Screening of crystals of space group I-4m2 for maximum zone-centre phonon frequency without LO shift

The aim is to find, among 15 crystals of space group I-4m2, one with a maximum zone-centre phonon frequency without LO shift of 673 cm⁻¹ to within 30 cm⁻¹. Candidates are calculated one after another using MACE-MPA-0 in MACE 0.3.16. Known from earlier calculations, the bulk modulus of the candidates is as follows.

| candidate | bulk modulus (GPa) |
|---|---|
| Cd5Te4Se | 34 |
| AlIn2SbAs2 | 53 |
| Cu2AgPt | 137 |
| HfSi4Ge2C3 | 109 |
| LaTaGe2O8 | 170 |
| HfTiSiGeO8 | 207 |
| AlGa2Sb3 | 50 |
| Si9Pb | 73 |
| ErNiCuSi2 | 124 |
| ErCoCuB2 | 155 |
| Al3SbAs2 | 67 |
| Mg6ZnS7 | 58 |
| ZrGeO4 | 164 |
| ZnNiPCl | 75 |
| ScBS3 | 92 |

Previous results show a trend within crystals of space group I-4m2: a higher bulk modulus mostly goes with a higher maximum zone-centre phonon frequency without LO shift. The search uses this to choose.

Calculation begins with Mg6ZnS7, which gives 399 cm⁻¹. A higher bulk modulus is needed after this low result, and HfSi4Ge2C3, at 109 GPa, is calculated next, giving 625 cm⁻¹. From a straight line through the two latest points, a bulk modulus of about 120 GPa is expected to meet the target. Next comes ErNiCuSi2, whose bulk modulus of 124 GPa is the closest available, with a result of 410 cm⁻¹. The rule of thumb fails for ErNiCuSi2, whose result moved away from the target, indicating that the bulk modulus does not account for everything. More candidates follow. Since the result falls short of the target, the next candidate is LaTaGe2O8, with a higher bulk modulus of 170 GPa. Its result is 836 cm⁻¹. According to a linear estimate from the last two results, the target corresponds to a bulk modulus of about 152 GPa. The nearest remaining candidate is ErCoCuB2, at 155 GPa, which yields 369 cm⁻¹. The last two results, on a straight line, point to a bulk modulus near 165 GPa. Among the candidates not yet calculated, ZrGeO4 (164 GPa) lies nearest and gives 678 cm⁻¹. The result matches the target of 673 cm⁻¹ within the tolerance, so this is the crystal that was looked for.